## Finding a target minimum direct gap among crystals of space group R3m

This search covers 11 crystals of space group R3m. The target is a minimum direct gap of 2.1 eV, within 0.1 eV. We run PBE+D3(BJ) in SIESTA for one candidate at a time. For each candidate, the formation energy is known from earlier work. Here are the values.

| candidate | formation energy (eV/atom) |
|---|---|
| MgSiN2 | -1.05 |
| CuAgIBr | -0.31 |
| MgZnO2 | -2.10 |
| Bi2TeSeS | -0.42 |
| RbLuAsI | -1.35 |
| Cd2TeSe | -0.34 |
| MgHgTeSe | -0.55 |
| GaInSeS | -0.57 |
| Sb2Te2Se | -0.17 |
| AlGa4As5 | -0.35 |
| AlAgS2 | -0.82 |

We use a trend from earlier results. In crystals of space group R3m, a higher formation energy usually comes with a smaller minimum direct gap. For AlAgS2, the first candidate, the minimum direct gap is 1.7 eV. The result is too low, so we go to a lower formation energy. The next candidate is MgSiN2 (formation energy -1.05 eV/atom). We get 1.5 eV. Against the rule of thumb, MgSiN2 moves us away from the target. The formation energy is clearly not all that counts. The search continues. Since the result is too low, we moved to a lower formation energy and calculated RbLuAsI (-1.35 eV/atom), obtaining 2.1 eV. This matches the target of 2.1 eV. The search ends here.